Which of the crystals that contain iodine has the wanted band gap

Goal: among 11 crystals that contain iodine, one with a band gap of 3.90 eV, within 0.20 eV. The band gap is calculated per candidate with PBEsol in VASP 6.6.1. Previous calculations provide the volume per atom of each candidate. The table lists them.

| candidate | structure | volume per atom (Å³) |
|---|---|---|
| AgI | wurtzite | 33.51 |
| AgI | Imm2 | 33.54 |
| MgI | P4/nmm | 33.36 |
| KI | zinc blende | 60.78 |
| NaI | P1 | 33.69 |
| PbI2 | CdI2 type | 41.79 |
| Na2I | antifluorite | 39.80 |
| CaAgI | P4/nmm | 29.04 |
| CuI | zinc blende | 26.27 |
| ZrPbI6 | Fm-3m | 53.62 |
| Cs2IBr | R-3m | 51.04 |

Earlier results for crystals that contain iodine suggest a rule. Those with a larger volume per atom mostly show a larger band gap, and this steers the choice.

Starting with ZrPbI6, we get 1.54 eV. The result falls short of the target. We pick a crystal with a larger volume per atom, KI at 60.78 Å³, and obtain 3.93 eV. This crystal meets the target of 3.90 eV, and the search stops here.